This section follows a search among 12 crystals that contain tin for a density of 4.8 g/cm³, within 0.3 g/cm³, in which the candidates are calculated one at a time with PET-OMAD-S in UPET 0.3.1.

What is known in advance is the mean atomic mass of each candidate, set out below.

\begin{tabular}{lrr}
\hline
candidate & structure & mean atomic mass (u) \\
\hline
Sn4S5 & I4/m & 70.57 \\
Pd2PtSnTe4 & Pm & 129.63 \\
Ge3Sn2Te2Se3 & R3m & 94.74 \\
Lu3In2Pt3Sn & Amm2 & 162.06 \\
Cu3Au3Sn2 & Amm2 & 127.37 \\
LiNi2Sn & Heusler & 60.76 \\
Ge3SnTe4 & Cm & 105.88 \\
Si3Sn2 & Imm2 & 64.33 \\
Si3Ge6Sn2Pb & Cm & 80.39 \\
GeSn3 & R3m & 107.19 \\
SiGe2Sn & P3m1 & 73.01 \\
SiGe4Sn & C2 & 72.89 \\
\hline
\end{tabular}

For crystals that contain tin, earlier results suggest a simple guide: a higher mean atomic mass usually comes with a higher density. The choice of candidates follows this rule.

Taking Si3Sn2 as the first candidate, we obtain a density of 4.2 g/cm³.

The value is below the target, and the next candidate is therefore Sn4S5, whose mean atomic mass of 70.57 u is higher. Its result is 5.0 g/cm³.

That agrees with 4.8 g/cm³ within the tolerance, so this crystal is the one we were looking for.